At which biaxial strain in the (111) plane does the maximum zone-centre phonon frequency without LO shift of NbRh3 (Cu3Au type) come to 260.7 cm⁻¹, within 3.0 cm⁻¹? I tried to answer this with PET-OMat-S calculations in UPET. I could only run the calculations at -3, -2, -1 and 0 %, so the answer has to come from those settings.

My first run, at -1 %, gives 223.2 cm⁻¹.

Since the value is too low and one run cannot show the direction, I added a run at -3 %. It gives 261.0 cm⁻¹.

This is within the tolerance, so the search is over.

Interpolated between the runs, the point of exactly 260.7 cm⁻¹ comes at about -2.98 %.